# Finding the pressure that gives La2MgTiO6 (P2_1/c) a chosen volume per atom

We want to find the pressure at which La2MgTiO6 (P2_1/c) has a volume per atom of 11.649 Å³, give or take 0.040 Å³. To get there we run PBE calculations in Quantum ESPRESSO. The settings we can run are 0, 3, 6, 9 and 12 GPa, and those are the only ones available to us.

Starting at 0 GPa, we get 12.524 Å³.
Here the physics tells us where to go: pressure lowers the volume per atom. Our value is too high, so we step to 6 GPa and get 12.046 Å³.
If we draw a straight line through the last two points, it hits the target near 11.0 GPa. So we run at 12 GPa, the closest available setting, and get 11.651 Å³.
This is close enough to 11.649 Å³, and we can stop after three runs.